This search goes through 9 crystals with the zinc-blende structure looking for a lattice parameter a of 5.708 Å within 0.030 Å. The lattice parameter a of each candidate comes from a separate BEEF-vdW calculation in VASP 6.6.1. Each candidate's mean atomic mass is available from the outset and is listed below.

```
candidate  mean atomic mass (u)
GaSb                       95.7
GaF                        44.4
BeTe                       68.3
GaAs                       72.3
BAs                        42.9
HgS                       116.3
HgTe                      164.1
HgSe                      139.8
GaP                        50.3
```

The search draws on a trend seen in earlier results for crystals with the zinc-blende structure: a higher mean atomic mass mostly comes with a larger lattice parameter a.

The first candidate is GaP, and its lattice parameter a comes out at 5.519 Å. That is too low, so we move to a crystal with a higher mean atomic mass: BeTe, at 68.3 u. It gives 5.687 Å. This crystal meets the target within the tolerance. The search took two runs in total.